# Finding the pressure that gives Al2Cu (antifluorite) the wanted mean nearest-neighbour distance

Goal: find the pressure at which Al2Cu (antifluorite) has a mean nearest-neighbour distance of 2.4145 Å, give or take 0.0060 Å. Method: PBEsol in Quantum ESPRESSO. Calculations were possible at 0, 5, 10 and 20 GPa, and at no other settings.

Run 1 at 0 GPa comes out at 2.4780 Å. The value so far is too high. Since pressure usually brings the atoms closer together, the next run goes to 10 GPa, which gives 2.4123 Å. That meets the target of 2.4145 Å within the tolerance. The search is finished.